### Finding the biaxial strain in the (0001) plane that gives MgZnO2 (R-3m) the wanted mean nearest-neighbour distance

We look for the biaxial strain in the (0001) plane that brings the mean nearest-neighbour distance of MgZnO2 (R-3m) to 2.1226 Å, with a tolerance of 0.0030 Å. The calculations use PET-MAD-S 1.6 as implemented in UPET 0.3.1. The calculations are limited to a fixed set of settings, namely 0, +1.5, +3 and +4.5 %.

At +4.5 %, the starting point, the result is 2.1619 Å.

It is well established that stretching a crystal usually moves its atoms apart. With the current value too high, the sensible next choice is +1.5 %, and it yields 2.1286 Å.

That moved toward the target without reaching it, so the next run goes further, to 0 %, and gives 2.1124 Å.

No available setting works here. The neighbouring settings 0 % and +1.5 % bracket the target of 2.1226 Å, yet both miss it by more than the tolerance. The closest result comes from +1.5 %, at 2.1286 Å. Drawing a straight line between the two results puts the target at roughly +0.9 %.